## Selecting a crystal from crystals of space group Cm that contain nitrogen by its bulk modulus

The aim of this numerical experiment is to find, among 15 crystals of space group Cm that contain nitrogen, one whose bulk modulus is 102 GPa within 9 GPa. The bulk modulus is calculated with MACE-MPA-0 in MACE, one candidate at a time. Values of the formation energy from earlier calculations are available for all candidates and are listed below.

| candidate | formation energy (eV/atom) |
|---|---|
| ScGa5N6 | −0.69 |
| ZrTaNb5N7 | −1.07 |
| B3AsPN | −0.08 |
| In6PN5 | 0.06 |
| Ta3Nb3CN5 | −0.99 |
| Zr4Hf2C3N3 | −1.42 |
| TiTaNb5N7 | −1.08 |
| HfTaNb5N7 | −1.10 |
| Ga5InAs2N4 | −0.17 |
| Zr2Nb3Si2N3 | −0.89 |
| Ga3SbPN | −0.15 |
| CrMoCN | −0.20 |
| Al2Ga3InN6 | −0.72 |
| YGa5N6 | −0.61 |
| VSb3N5 | 0.24 |

The choice of candidate follows a trend seen in earlier results for crystals of space group Cm that contain nitrogen: where the formation energy is higher, the bulk modulus is mostly lower. We begin with TiTaNb5N7, and the calculation gives 293 GPa. Since the result lies above the target, we turn to a crystal with a higher formation energy, namely In6PN5 at 0.06 eV/atom. It gives 97 GPa. The crystal therefore matches the target within the tolerance and is the one the search was looking for.